Exercise: at which shear strain between [001] and [110] does the minimum direct gap of BaSrTi2O6 (Fm-3m) reach 1.65 eV, within 0.01 eV? We answer this with calculations using PBEsol in Quantum ESPRESSO 7.5. Structure relaxation was done earlier, with PBE. Only the following settings can be computed: 0, +1.12, +2.25 and +3.38 %.

The first run is at 0 %. It gives 1.74 eV.

Step 2. The value from the first run is too high. That run used an end setting, so all remaining settings lie on one side of it. We take +1.12 % next. The result is 1.71 eV.

Draw a straight line through the last two results. It meets the target near +3.4 %. We run at +3.38 %, the closest setting. The result is 1.65 eV.

The result lies within the tolerance. We are done after three runs.